# A crystal among crystals that contain aluminium with the target basal-plane lattice thermal conductivity at 300 K

The question was which of these 11 crystals that contain aluminium reaches a basal-plane lattice thermal conductivity at 300 K of 28.4 W/(m K), give or take 3.0 W/(m K). I worked through them one by one with PET-OMAD-S in UPET 0.3.1.

From earlier calculations, the transverse speed of sound of each candidate is already known:

| candidate | structure | transverse speed of sound (km/s) |
|---|---|---|
| Al2GaAs3 | I-4m2 | 2.944 |
| Al2Ga3InN6 | P-4m2 | 4.022 |
| Mg2AlAgSe4 | I-42m | 1.969 |
| AlGa2As3 | I-4m2 | 2.781 |
| AlGa2N3 | I-4m2 | 4.463 |
| ScAlInN3 | P3m1 | 4.494 |
| AlGa2P3 | I-4m2 | 3.517 |
| AlGa4P5 | I-4m2 | 3.412 |
| AlGa2Sb3 | I-4m2 | 2.308 |
| Al3As2P | I-4m2 | 3.369 |
| MgAl2GeN4 | I-4 | 5.054 |

From what we already know about crystals that contain aluminium, a higher basal-plane lattice thermal conductivity at 300 K usually comes with a higher transverse speed of sound. That guided the next pick. The first candidate was Al3As2P. Its basal-plane lattice thermal conductivity at 300 K is 44.8 W/(m K). The result exceeded the target, and a candidate with a lower transverse speed of sound was chosen, AlGa2As3 at 2.781 km/s. This gave 28.6 W/(m K). That makes this the crystal I was after, matching 28.4 W/(m K) closely enough.